The question was which of these 11 crystals that contain nickel has a formation energy of −0.2959 eV/atom, give or take 0.0300 eV/atom. I ran the candidates one by one with PBEsol in GPAW. Earlier calculations give the mean nearest-neighbour distance for each candidate:

```
candidate  structure  mean nearest-neighbour distance (Å)
Co3NiSi4          R3                                2.313
Ni2AgSn      Heusler                                2.635
CoNiAs2         Pmma                                2.387
Nb7Ni6          R-3m                                2.539
ZrNi4Sn        F-43m                                2.552
AlNiRu          P3m1                                2.505
CaNiCuP2       I-4m2                                2.428
NiRu5          P-6m2                                2.581
GaNi2As       Pmn2_1                                2.339
MgZnNi          Imma                                2.557
NiCuRu          I4mm                                2.513
```

I chose by mean nearest-neighbour distance. In earlier results for crystals that contain nickel, crystals with a larger mean nearest-neighbour distance mostly have a higher formation energy. First up was Ni2AgSn. The result was −0.0955 eV/atom. Too high. Next was MgZnNi, with a smaller mean nearest-neighbour distance of 2.557 Å. The result was −0.2721 eV/atom. This one fits, so I stopped here.